Which of 11 crystals that contain copper has a volume per atom of 9.690 Å³, within 0.400 Å³? Candidates are calculated one by one, using MACE-MPA-0 in MACE 0.3.16. Known values of mean atomic mass for the candidates are as follows.

```
candidate  structure  mean atomic mass (u)
Co2CuO4       spinel                 35.06
CoCuSn      P6_3/mmc                 80.40
BaNiCuSb2      I-4m2                100.62
Cu3S4          Fd-3m                 45.55
Cu2SeO          P3m1                 55.52
Mg4CuO5         I4/m                 24.08
AlInCu2O4      P-3m1                 41.61
Cu4SiSnO8       P2/m                 37.78
YCuSeO           R3m                 61.86
AlCu5           P2/m                 57.45
InCu           P-3m1                 89.18
```

The selection draws on earlier results for crystals that contain copper, in which a higher mean atomic mass has mostly been accompanied by a larger volume per atom.

First candidate: Cu2SeO, giving a volume per atom of 15.236 Å³. The value exceeds the target. We therefore moved to Mg4CuO5, whose mean atomic mass is lower at 24.08 u, and obtained 9.648 Å³. That matches the target of 9.690 Å³, so this is the crystal being looked for.